At what strain along [001] under uniaxial stress does the uniaxial stress of Ba2HfPbO6 (P4/mmm) come to 3.989 GPa, within 0.500 GPa? To find out, calculations were run with PBE in the unnamed code. Calculations are available only at the settings -2.4, -1.2, +1.2 and +2.4 %.

The first run, at -1.2 %, gives -2.711 GPa. At this stage the value was too low. It is known that more stretching needs more tensile stress. The search therefore turned to +1.2 %, and the result was 2.397 GPa. From the last two runs, a linear estimate puts the target at roughly +1.9 %. At +2.4 %, the nearest setting available, the result is 4.292 GPa. That result is within the tolerance, and the search is complete after three runs.